Biaxial strain in the (001) plane as a control parameter for the minimum direct gap of Sr2ZrSnO6 (C2/m)

This section describes a search for the biaxial strain in the (001) plane that brings the minimum direct gap of Sr2ZrSnO6 (C2/m) to 5.38 eV, with a tolerance of 0.01 eV. All runs use HSE06@PBE in GPAW. Prior to these calculations, all structures were relaxed with PBE. No setting other than -0.75, 0, +0.75 and +1.5 % can be used in a run.

The search is started at 0 %, where 5.57 eV is found. The value obtained so far lies above the target. To determine the direction in which to proceed, a run at +0.75 % is added, and 5.48 eV is obtained. From a linear estimate based on the last two results, the target is expected near +1.58 %. The closest setting that can be used is +1.5 %, where 5.38 eV is obtained. The target is thereby met within the tolerance, so no further runs are made.